# Searching crystals of space group P-4m2 for a target maximum zone-centre phonon frequency without LO shift

The task: find one of 13 crystals of space group P-4m2 whose maximum zone-centre phonon frequency without LO shift is 576 cm⁻¹, within 20 cm⁻¹. We calculate candidates one by one with MACE-MPA-0 in MACE.

Here is the volume per atom of each candidate, as known from earlier calculations.

| candidate | volume per atom (Å³) |
|---|---|
| RbScCdN2 | 22.00 |
| AlSbP2 | 24.66 |
| HfNbSn2O8 | 11.79 |
| AlIn2BSb4 | 29.69 |
| NbVO4 | 10.26 |
| B2AsP | 12.72 |
| TiIr2Mo5 | 15.20 |
| HfNbGe2O8 | 10.73 |
| Nb2Co2SiGe | 15.51 |
| FeCo2Ni4Pd | 11.71 |
| Cs2K3AgTeO2 | 35.09 |
| TaSiC2 | 12.11 |
| HfNbSi2O8 | 10.10 |

Earlier data on crystals of space group P-4m2 show a trend. Those with a larger volume per atom mostly have a lower maximum zone-centre phonon frequency without LO shift. We let this trend guide the search.

The first candidate is NbVO4. Its maximum zone-centre phonon frequency without LO shift comes out as 616 cm⁻¹. Above the target. Next comes TaSiC2, with a larger volume per atom of 12.11 Å³. It gives 564 cm⁻¹. So this crystal is the one we want. The search ends.